The biaxial strain in the (001) plane needed for a chosen mean nearest-neighbour distance in Mg2ZnCdSeS3 (Cm)

Target: a mean nearest-neighbour distance of 2.3723 Å for Mg2ZnCdSeS3 (Cm), with a tolerance of 0.0010 Å. We vary the biaxial strain in the (001) plane and calculate each case with PBEsol+D3(BJ) in VASP. The settings we can actually compute are -2.4, -1.2, 0, +1.2 and +2.4 %, and no others.

At 0 % the result is 2.3836 Å.

So far the result is too high. The physics helps here: stretching a crystal usually moves its atoms apart. Following that, we run −2.4 % and obtain 2.3729 Å. The result matches 2.3723 Å within the tolerance, which ends the search after two runs.